Runs with PBEsol in Quantum ESPRESSO are used to find the pressure at which HfC (rock salt) has a volume per atom of 11.804 Å³, to within 0.040 Å³. Calculations are available only at the following settings: 0, 5, 10, 15 and 20 GPa.

The first run, at 5 GPa, gives 12.012 Å³.

Because pressure lowers the volume per atom, a value that is too high points the search towards 10 GPa, where the result is 11.802 Å³. The result agrees with the target of 11.804 Å³ within the tolerance, so the search stops here.